**Which strain along [010] under uniaxial stress brings the uniaxial stress of NaZr2CoF11 (C2/m) to its target value**

The question for this part of the work was at what strain along [010] under uniaxial stress the uniaxial stress of NaZr2CoF11 (C2/m) comes to -1.5 GPa, within 0.3 GPa. We answered it with PBEsol calculations in Quantum ESPRESSO. Our runs are restricted to -2, -1, +1 and +2 %, which means any answer must come from among these points.

A first run at +2 % yielded 2.4 GPa.

The value obtained so far was too high, and since more stretching needs more tensile stress, the search moved to +1 %, which gave 1.2 GPa.

A straight line through the last two runs reaches the target at about -1.3 %. The nearest available setting is -1 %, and the run there gave -1.4 GPa.

That is close enough to the target of -1.5 GPa, and no further runs were needed.